At what biaxial strain in the (0001) plane does MgZnSe2 (R-3m) reach an elastic constant C44 of 28 GPa, to within 1 GPa? To find out, we run PBEsol calculations in Quantum ESPRESSO 7.5 at several settings. The settings available for a run are -1, 0, +1 and +2 %, and nothing in between.

We start at 0 % and get 33 GPa. Too high so far. A second run at −1 % will show which direction to take, and it gives 37 GPa. Going by a straight line through the two latest results, the target should be at roughly +1.2 %. So we take +1 %, the nearest available, and obtain 28 GPa. This is within the tolerance of the target, so the search stops here.